Question: which of 12 crystals of space group R3m has an effective hole mass of 1.931 mₑ, within 0.100 mₑ? The effective hole mass is calculated for one candidate at a time, with PBE in Quantum ESPRESSO. Each candidate already has a calculated band gap. These are:

```
candidate	band gap (eV)
Al4InAs2P3	1.351
CsLiNb2O6	2.988
MgCd3SeS3	0.948
Ge4Te3Se	0.343
Y2Sc2GaN5	0.445
Zn7Se5S2	1.184
Si13Ge	0.559
Be2Cd3S5	1.583
Mg2Zn5CdS8	1.696
SrCaPt3O8	0.787
KClO3	5.189
ZnSiN2	0.627
```

For crystals of space group R3m, earlier results link a larger band gap with a larger effective hole mass in most cases. Candidates are picked with this in mind. Starting with ZnSiN2, the effective hole mass comes out at 0.546 mₑ. The result is below target. Next comes CsLiNb2O6, whose band gap is larger at 2.988 eV, and it gives 1.894 mₑ. This crystal fits the target, and the search ends after two runs.